# Locating a target ionisation energy within films that contain oxygen

Among 9 films that contain oxygen, one with an ionisation energy of 7.632 eV, within 0.080 eV, is sought. The ionisation energy is calculated for one candidate at a time at the r2SCAN level with VASP. All calculations were carried out on structures previously relaxed with PBE. Below, the candidates are given with the band gap known from earlier calculations.

```
candidate       crystal structure                     film  band gap (eV)
Ge3SeO5(001)                    –  11 Å, Se at the surface            1.6
MgZnO2(11-20)                 R3m                    4.9 Å            2.5
TaAlO4(001)                  C2/m                   18.6 Å            4.3
Be3Se2O(11-20)                  –   11 Å, O at the surface            3.8
ZrHfO4(010)                P2_1/m                    7.2 Å            4.1
HfO2(100)                  Pca2_1                    5.3 Å            4.5
NbAlO4(010)                  Cmmm                   13.2 Å            2.1
HfSiO4(110)                 F-43m                    8.7 Å            1.0
Ba2PbO4(001)               I4/mmm                   20.1 Å            1.5
```

Earlier results for films that contain oxygen show that a larger band gap mostly goes with a higher ionisation energy, and this trend is used to guide the choice of candidates. Ge3SeO5(001) is calculated first and gives 6.627 eV. The value falls short of the target, so a candidate with a larger band gap is chosen. For MgZnO2(11-20) (2.5 eV), 5.726 eV is obtained. The result for MgZnO2(11-20) moves away from the target, contrary to the rule of thumb, indicating that band gap alone does not determine the outcome. The search is continued. A larger band gap is sought next because the value is too low, and HfO2(100), with a band gap of 4.5 eV, gives 7.606 eV. The target of 7.632 eV is thus met by this crystal, and no further candidates were examined.